This search looks among 8 crystals that contain gallium for one with a cohesive energy of 1.63 eV/atom, within 0.02 eV/atom. Candidates are calculated one by one with Hartree-Fock in VASP. These calculations start from structures relaxed with a different method, HSE06. The table below gives the mean atomic mass of each candidate, which is already known.

| candidate | structure | mean atomic mass (u) |
|---|---|---|
| AgGaS2 | P3m1 | 60 |
| GaCuS2 | R-3m | 49 |
| GaAgO2 | R-3m | 52 |
| Ga2SbP | P-4m2 | 73 |
| GaCuO2 | R-3m | 41 |
| GaSb | zinc blende | 96 |
| GaCdAsS | R3m | 72 |
| GaP | zinc blende | 50 |

Among crystals that contain gallium, a higher mean atomic mass mostly goes with a lower cohesive energy. This follows from earlier results and guides the search. For GaCuO2, the first candidate, the calculated cohesive energy is 2.55 eV/atom. Since the value is too high, we move to a higher mean atomic mass. The candidate is GaSb (96 u), which gives 1.42 eV/atom. Since the value is too low, we move to a lower mean atomic mass. The candidate is Ga2SbP (73 u), which gives 1.64 eV/atom. This crystal meets the target. The search took three runs.